# Matching a wanted shear modulus within crystals of space group Immm

We search 8 crystals of space group Immm for a shear modulus of 58 GPa, within 5 GPa, calculating one candidate at a time with LDA in CP2K.

Previous calculations supply the following values of volume per atom:

| candidate | volume per atom (Å³) |
|---|---|
| SiGeSn2O8 | 10.0 |
| Pb3Se2S | 26.2 |
| Sn3Se2S | 24.8 |
| Cd3Se2S | 21.1 |
| YSc2N3 | 11.9 |
| AlIn2N3 | 11.1 |
| Ge3Se2S | 20.2 |
| Sc2AlN3 | 10.0 |

Earlier results for crystals of space group Immm show that those with a larger volume per atom mostly have a lower shear modulus. This guides the choice among the candidates.

We begin with Pb3Se2S. Its shear modulus comes out as 35 GPa. Too low. The next candidate should have a smaller volume per atom, so we take Cd3Se2S (21.1 Å³). Its result is 36 GPa. The last value is too low. A smaller volume per atom points to Ge3Se2S, at 20.2 Å³, which gives 55 GPa. The search stops here, since this crystal meets the requirement. It took three runs.